Which of the films that contain nickel has the work function we want?

The question is which of 10 films that contain nickel has a work function of 4.781 eV, to within 0.020 eV. To answer it, we calculate the work function candidate by candidate, using PBE in Quantum ESPRESSO. Before we start, it helps to look at the mean nearest-neighbour distance of each candidate. These values come from earlier calculations:

| candidate | crystal structure | film | mean nearest-neighbour distance (Å) |
|---|---|---|---|
| AlNi(110) | CsCl type | 8.2 Å | 2.4573 |
| Mn2NiAg(110) | P4/mmm | 6.1 Å | 2.5545 |
| MnAlNi(11-20) | P6_3/mmc | 4.1 Å | 2.5018 |
| TiNiWMo(110) | F-43m | 8.7 Å | 2.5867 |
| NiPdSi(110) | half-Heusler | 3.9 Å | 2.3499 |
| CoNi2Si6(001) | Immm | 11.4 Å | 2.3158 |
| Ni2Ge(001) | Pnma | 10.9 Å | 2.3923 |
| NiTe2(10-10) | CdI2 type | 13.3 Å | 2.5592 |
| CoNiSi4(101) | P4/mmm | 9.3 Å | 2.3085 |
| NiMoSi(110) | half-Heusler | 4.0 Å | 2.3495 |

To choose well, we use what earlier results show for films that contain nickel, namely that a larger mean nearest-neighbour distance mostly comes with a smaller work function. First we calculate NiPdSi(110) and get a work function of 4.930 eV. Too high. So we look for a larger mean nearest-neighbour distance and choose AlNi(110), at 2.4573 Å. Its result is 4.769 eV. This is the one we were after, with the target of 4.781 eV met, and the search ends after two runs.